Which of these 11 crystals that contain indium reaches a band gap of 1.75 eV, to within 0.09 eV? To find out, we run rSCAN calculations in GPAW 26.7.0, one crystal after another. The structures used here were relaxed beforehand with PBEsol.

Each candidate's mean atomic mass is available from the outset and is listed below.

```
candidate	structure	mean atomic mass (u)
In2TeO2	I4/mmm	78
Al2GaInP4	P-42m	45
GaIn2N3	P3m1	57
GaInS3	Cc	56
GaInO3	R32	47
InTlSe2	I4/mcm	119
InAg3	P-3m1	110
In3SbAsP	Cm	95
In2S3	R-3c	65
AlInO3	P6_3/mmc	38
Al3GaInBP6	Cm	39
```

In earlier results for crystals that contain indium, the band gap was mostly smaller where the mean atomic mass was higher. We use that to pick the next candidate.

To begin, we calculate GaInO3 and obtain 2.25 eV. That is too high, so we move to a crystal with a higher mean atomic mass: In2S3, at 65 u. It gives 1.08 eV. Drawing a straight line through the two latest results, we expect the target near a mean atomic mass of 55 u. The closest remaining candidate is GaInS3 (56 u), which gives 1.72 eV. This is the crystal we were looking for, and the search ends here.